### Adjusting biaxial strain in the (001) plane to reach a chosen density in SrPSe3 (P2_1/c)

Question: at which biaxial strain in the (001) plane does the density of SrPSe3 (P2_1/c) reach 4.210 g/cm³, within 0.006 g/cm³? Calculations with PBE in GPAW 26.7.0 are used to find out. Runs can be done only at -1.5, -0.75, 0, +0.75 and +1.5 %.

Starting at 0 %, the calculation gives 4.246 g/cm³. Current value too high. As stretching a crystal usually lowers its density, +1.5 % is the setting to try now. It gives 4.180 g/cm³. Straight-line estimate: +0.82 %. The run at +0.75 %, nearest to it, yields 4.213 g/cm³. Target reached, and the search ends after three runs.